From a set of 14 tantalum-doped crystals, a crystal with a substitution energy of −3.47 eV, within 0.10 eV, is to be found by successive PBE calculations with VASP. The change in volume per atom of each candidate, as known from earlier calculations, is listed in the following table.

| candidate | crystal structure | defect | change in volume (%) |
|---|---|---|---|
| Ba3SrNb2O9 | P-3m1 | Ta-doped, cell of 30 atoms | −0.12 |
| ReWO6 | P4/mmm | Ta-doped, cell of 32 atoms | 1.01 |
| Zr2SiGeO8 | I-4 | Ta-doped, cell of 24 atoms | −1.30 |
| NbAl10W | P312 | Ta-doped, cell of 48 atoms | −0.01 |
| Ti4Si7Ge | C2 | Ta-doped, cell of 24 atoms | 0.32 |
| GeSn3O8 | Immm | Ta-doped, cell of 24 atoms | 1.03 |
| V2CN | P4/mmm | Ta-doped, cell of 32 atoms | 2.00 |
| ZrSiC2 | P3m1 | Ta-doped, cell of 32 atoms | −0.89 |
| TiAs | P6_3/mmc | Ta-doped, cell of 32 atoms | 0.23 |
| TiNb3Mo2C3 | P3m1 | Ta-doped, cell of 36 atoms | 0.31 |
| ZrHfN2 | P4/mmm | Ta-doped, cell of 32 atoms | −0.52 |
| ScNbO4 | Pmc2_1 | Ta-doped, cell of 24 atoms | 0.03 |
| ZrHf3C4 | R-3m | Ta-doped, cell of 32 atoms | −0.82 |
| ZrTiSi4 | F222 | Ta-doped, cell of 36 atoms | −1.23 |

Among tantalum-doped crystals, a lower substitution energy has mostly been found together with a larger change in volume per atom in earlier work. The selection is guided accordingly.

The search begins with Ta-doped Ba3SrNb2O9, for which a substitution energy of −0.53 eV is calculated.

As the result is too high, Ta-doped GeSn3O8 is calculated next, its change in volume per atom of 1.03 % being larger. It yields −3.43 eV.

The target of −3.47 eV is thus met by this crystal, and no further candidates were examined.